**Adjustment of strain along [110] under uniaxial stress for a prescribed mean nearest-neighbour distance of TeSe (P4/mmm)**

Calculations with PBEsol in SIESTA were used to determine the strain along [110] under uniaxial stress at which the mean nearest-neighbour distance of TeSe (P4/mmm) reaches 2.938 Å, within 0.005 Å. No settings other than -2.25, -1.5, -0.75 and 0 % were considered in the calculations.

The search is started at 0 %, where 2.996 Å is obtained.

The next run used −1.5 %, which gave 2.951 Å. This setting was chosen on the side indicated by physics, since stretching a crystal usually moves its atoms apart and the preceding value was too high.

A linear estimate through the last two results gives about −1.93 %. The closest available setting, −2.25 %, is used next and yields 2.928 Å.

No setting met the tolerance. The target 2.938 Å lies between the results for the neighbouring settings −2.25 % and −1.5 %, but neither result falls within the tolerance. The closest result, 2.928 Å, was obtained with −2.25 %. A linear interpolation between the two results reaches the target at about −1.92 %.